We searched for the pressure that brought the density of GeSiC2 (C2/m) to 4.61 g/cm³, to within 0.01 g/cm³, using PBE calculations in Quantum ESPRESSO 7.5. Only a fixed set of settings was available for the simulations: 0, 1.5, 3 and 6 GPa.

The first run, at 0 GPa, gave 4.56 g/cm³.

The value so far was too low. Since pressure raises the density, the next run used 3 GPa, which gave 4.66 g/cm³.

Fitting a straight line to the last two runs gave an estimate of about 1.5 GPa. The closest available setting was 1.5 GPa, and it yielded 4.61 g/cm³.

This matched 4.61 g/cm³ closely enough, and the search was complete.